Which of these 10 crystals of three elements has a minimum direct gap of 2.175 eV, within 0.080 eV? We find out by calculating one candidate after another with HSE06 in VASP. The crystal structures were relaxed beforehand with PBE+D3(BJ), a different method from the one used here.

The mean atomic mass is known for all candidates. Here it is:

```
candidate	structure	mean atomic mass (u)
ScAuSe2	P3m1	100
W3MoSe8	Imm2	107
TiAsCl	P3m1	53
AlInS3	Cm	48
Mo2TeSe3	P3m1	93
WMoO4	Cm	57
ZnPbTe2	P6_3mc	132
Al4Se3S	P3m1	47
In2TeSe	R3m	109
HfSnS4	P2/m	71
```

Earlier results on crystals of three elements link the two properties. Where the mean atomic mass is higher, the minimum direct gap is mostly smaller, and this guides which candidate to try.

The first run, for HfSnS4, gives 1.547 eV.

The value falls short. A lower mean atomic mass should help, so AlInS3, at 48 u. It gives 2.799 eV.

On a straight line through the last two points, the target needs a mean atomic mass of roughly 59 u. Nearest among those left: WMoO4, at 57 u. It gives 2.201 eV.

That matches the target of 2.175 eV, so this crystal is the one, found after three runs.